This search covers 14 crystals of space group Amm2. The target is a maximum zone-centre phonon frequency without LO shift of 497.7 cm⁻¹, within 20.0 cm⁻¹, and each candidate gets its own CHGNet 0.3.0 run in the chgnet package. For each candidate, the volume per atom is known from earlier calculations:

```
candidate  volume per atom (Å³)
WMoO6                      14.6
Si3Ge4Sn                   23.8
CaZrSeO2                   18.6
Mg2CrSeO8                  12.7
SrZrO3                     14.9
Mg2CrSO8                   12.0
PbTiO3                     13.0
RuWO5                      13.5
NaHf2FeO6                  14.0
Ba2NbFeO6                  14.1
TiWO5                      13.4
LaLu2AlO6                  12.9
Si7Ge                      20.8
ZrGeO3                     14.8
```

Among crystals of space group Amm2, volume per atom and maximum zone-centre phonon frequency without LO shift mostly move in opposite directions: a larger volume per atom tends to mean a lower maximum zone-centre phonon frequency without LO shift. This guides our choice.

For TiWO5, the first candidate, the maximum zone-centre phonon frequency without LO shift is 777.8 cm⁻¹.

Above target. CaZrSeO2 has a larger volume per atom, 18.6 Å³, and gives 510.5 cm⁻¹.

This crystal fits, and the search is done after two runs.